**Step by step: setting the mean nearest-neighbour distance of ZrHfTiSiO8 (I-4m2) with the biaxial strain in the (110) plane**

We look for the biaxial strain in the (110) plane at which ZrHfTiSiO8 (I-4m2) has a mean nearest-neighbour distance of 1.809 Å. A result within 0.001 Å of this counts as a match. All runs use MACE-MPA-0 in MACE 0.3.16. The settings available to us are limited to -1, 0, +1 and +2 %, so the search has to stay within these values.

Our first calculation is at 0 %, and the result is 1.800 Å. At this point the result is too low. Here a basic fact helps us: stretching a crystal usually moves its atoms apart. Following it, we choose +1 % for the next run and obtain 1.804 Å. A linear estimate from the last two runs puts the target at about +2.2 %. The nearest setting we can use is +2 %, which gives 1.809 Å. Because this is within the tolerance, the search is finished after three runs.

The following table gathers the runs we have just walked through, from first to last.

| strain (%) | mean nearest-neighbour distance (Å) |
|---|---|
| 0 | 1.800 |
| 1 | 1.804 |
| 2 | 1.809 |